Problem: at which biaxial strain in the (0001) plane does the volume per atom of GaInP2 (P3m1) reach 23.4 Å³, within 0.1 Å³? We answer this with PET-OMat-S calculations in UPET 0.3.1. Calculations are available only at the following settings: -1.5, -0.75, 0, +0.75 and +1.5 %.

Starting at 0 %, the calculation yields 23.6 Å³. Recall that stretching a crystal usually gives it more volume. The value so far being too high, the next run takes -1.5 %, and the result is 23.1 Å³. Drawing a straight line through the last two points gives an estimate of about -0.60 %. We run the nearest setting, -0.75 %, and get 23.4 Å³. Here the result meets the target within the tolerance, and the search is complete after three runs.